# Finding the biaxial strain in the (010) plane that gives TaAlO4 (Pbcn) a chosen volume per atom

For TaAlO4 (Pbcn), the question is at which biaxial strain in the (010) plane the volume per atom reaches 9.987 Å³, within 0.010 Å³. Calculations with PBEsol in VASP answer it one run at a time. It helps to keep in mind that the calculations cover just -1, -0.5, 0, +0.5 and +1 %, and nothing beyond these settings.

We begin at 0 %, which gives 10.041 Å³. It is known that stretching a crystal usually gives it more volume. Because the result obtained so far is too high, the next run uses -0.5 %, and it yields 9.982 Å³. The target of 9.987 Å³ has now been reached closely enough, and the search finishes after two runs. An interpolation between the runs suggests that the value would be exactly 9.987 Å³ at about -0.458 %.